Biaxial strain in the (0001) plane as a route to a target strain normal to the plane in CdH2O2 (P-3m1)

For CdH2O2 (P-3m1), we seek the biaxial strain in the (0001) plane at which the strain normal to the plane comes to -0.44 % within 0.09 %, using r2SCAN+D3(BJ) calculations in GPAW 26.7.0. Calculations are available only at -1, -0.5, +0.5 and +1 %, so the answer must be chosen from these settings.

Starting at -0.5 % gives 0.47 %. The value so far is too high. Since a crystal that is stretched in a plane usually gets thinner across it, the next run uses +0.5 %, which gives -0.46 %. With this result inside the tolerance, the search stops. By interpolation, a value of precisely -0.44 % is expected near +0.478 %.